Target for LiCdPO4 (I-4): mean nearest-neighbour distance of 1.7151 Å, tolerance 0.0004 Å. The setting varied is biaxial strain in the (110) plane. Calculations use MACE-MPA-0 in MACE. The available settings are -1.6, -0.8, 0, +0.8 and +1.6 %, and no others can be run.

The first calculation, at +1.6 %, returns 1.7212 Å. As stretching a crystal usually moves its atoms apart, a value that is too high calls for a step toward 0 %. That run gives 1.7182 Å. Straight-line estimate: −1.65 %. Next run at −1.6 %, the nearest available, returns 1.7126 Å. Drawing a line through the last two results gives about −0.89 %. At −0.8 % the result is 1.7153 Å. That meets the target of 1.7151 Å within tolerance. Search closed after four runs.